The question was at which share of Cl replaced by Br the lattice parameter a of HfTiCl8 (P2) reached 6.142 Å, within 0.020 Å. We answered it with PBE+D3(BJ) calculations in GPAW. Runs were possible only at 0, 12.5, 62.5, 75 and 100 %.

At 0 %, the first run gave 6.050 Å. The first run had used the setting at one end of the range. Its result was too low. Only settings on one side were left. The next was 12.5 %. It gave 6.143 Å. That met the tolerance. The search was over after two runs.